Suppose we need the static permittivity of MgZnO2 (R3m) to be 8.06, within 0.04. Calculations with PBEsol in VASP tell us which biaxial strain in the (0001) plane achieves this. Calculations are available only at the following settings: -2.4, -1.2, 0, +1.2 and +2.4 %.

At 0 %, the first run gives 7.58. The value is too low, and the direction to move is not yet known, so a second run follows at +2.4 %. It yields 8.09. This is within the tolerance, so the search ends here after two runs. Interpolated between the runs, the setting for exactly 8.06 is about +2.26 %.